This search runs through 12 crystals that contain silicon to find a Debye temperature of 413.8 K, allowing 10.0 K. Calculations with r2SCAN in VASP are done for one crystal at a time. Earlier calculations give the volume per atom for every candidate. The values are as follows.

```
candidate	volume per atom (Å³)
LaNbSi2O8 (I-4m2)	11.858
Cu2HgSiSe4 (I-42m)	22.553
IrSi (P2_13)	13.312
Nb3Si (Pm-3n)	16.840
Si7Ge (Pm)	20.390
ZrSi (Pnma)	17.660
SnSiO4 (P-42_1m)	9.845
Mg2SiSnAs4 (I-4)	25.449
NiIr3Si8 (Pm-3m)	14.662
BaSiF6 (R-3m)	12.993
SiGeSn2O8 (Pmmm)	10.436
SiGe (P-6m2)	21.316
```

For crystals that contain silicon, earlier results indicate that the Debye temperature is mostly lower where the volume per atom is larger. This serves as a guide.

1. The calculation for LaNbSi2O8, the first candidate, yields 554.2 K.
2. Since the value is too high, the search moves to a larger volume per atom. Nb3Si, with 16.840 Å³, gives 407.8 K.

This crystal is the one sought, and the search ends.